Choosing the pressure for a wanted lattice parameter a of SrSnS3 (Amm2)

Question: at which pressure does the lattice parameter a of SrSnS3 (Amm2) reach 5.3317 Å, within 0.0040 Å? Calculations with PBE in CP2K 2026.2 answer it. Runs are possible only at 0, 1.5, 3 and 4.5 GPa.

The first run, at 4.5 GPa, gives 5.2542 Å. Because pressure usually shortens the lattice parameters, a value that is too low points to 3 GPa as the next setting. It gives 5.2794 Å. A straight line through the two latest runs hits the target at about -0.1 GPa. At 0 GPa, the nearest available setting, the result is 5.3327 Å. This is within tolerance of the target, so the search ends.